# Among crystals of space group R3m: a crystal with a target estimated Vickers hardness

Here, 12 crystals of space group R3m are candidates. One of them should have an estimated Vickers hardness of 4.6 GPa, within 0.1 GPa. The candidates are calculated one by one with PET-OMat-S, using UPET 0.3.1. Earlier calculations give the following values of mean nearest-neighbour distance for the candidates.

<table>
<tr><th>candidate</th><th>mean nearest-neighbour distance (Å)</th></tr>
<tr><td>Ge3C</td><td>2.14</td></tr>
<tr><td>Si2Ge2Sn</td><td>2.47</td></tr>
<tr><td>GaIn4Sb3P2</td><td>2.65</td></tr>
<tr><td>Ga5As2P3</td><td>2.41</td></tr>
<tr><td>Al2B3Sb5</td><td>2.39</td></tr>
<tr><td>Al6InSb7</td><td>2.71</td></tr>
<tr><td>B2PN</td><td>1.69</td></tr>
<tr><td>Al4InP4N</td><td>2.26</td></tr>
<tr><td>AlIn4As2P3</td><td>2.55</td></tr>
<tr><td>Ga6InSb4As3</td><td>2.59</td></tr>
<tr><td>Ga5As4N</td><td>2.33</td></tr>
<tr><td>Ga7Sb3P4</td><td>2.46</td></tr>
</table>

Earlier results are available for crystals of space group R3m. They show that those with a larger mean nearest-neighbour distance mostly have a lower estimated Vickers hardness, and the candidates are chosen accordingly.

1. The first candidate is B2PN. Its estimated Vickers hardness comes out as 28.3 GPa.
2. The value is too high. The next candidate, GaIn4Sb3P2, has a larger mean nearest-neighbour distance (2.65 Å). For it, 3.3 GPa is obtained.
3. The target is placed at a mean nearest-neighbour distance of about 2.60 Å by a straight line. The nearest candidate left is Ga6InSb4As3, with 2.59 Å. It gives 4.0 GPa.
4. The result is too low. A smaller mean nearest-neighbour distance is therefore sought. Si2Ge2Sn is chosen (2.47 Å), and it gives 6.1 GPa.
5. A linear estimate points to a mean nearest-neighbour distance of about 2.56 Å. Among the remaining crystals, AlIn4As2P3 is closest (2.55 Å). For it, 4.6 GPa is found.

This is the crystal that was looked for, and the search ends.